At which biaxial strain in its plane does the maximum zone-centre phonon frequency without LO shift of PbO (single layer) reach 403 cm⁻¹, within 1 cm⁻¹? MACE-MPA-0 calculations in MACE answer this. No setting other than 0, +0.5, +1 and +1.5 % can be run.

A first calculation at 0 % yields 414 cm⁻¹. The first run used an end setting of the range and its result was too high, so only settings on one side remain. The next is +1 %, which gives 403 cm⁻¹. That meets the target 403 cm⁻¹ within the tolerance. Search complete after two runs.